The question is at which biaxial strain in the (001) plane the volume per atom of TaNbMo2 (Heusler) reaches 16.98 Å³, within 0.01 Å³. We answer it with SevenNet-0 calculations in SevenNet 0.13.0. We can only run the calculation at a fixed set of settings, namely -3, -2, -1 and 0 %.

Our first setting is -2 %, and it gives 16.78 Å³. The current value is too low. It is known that stretching a crystal usually gives it more volume. Following that, the next setting is 0 %, with a result of 16.98 Å³. That is within the tolerance, so the search ends here, after two runs.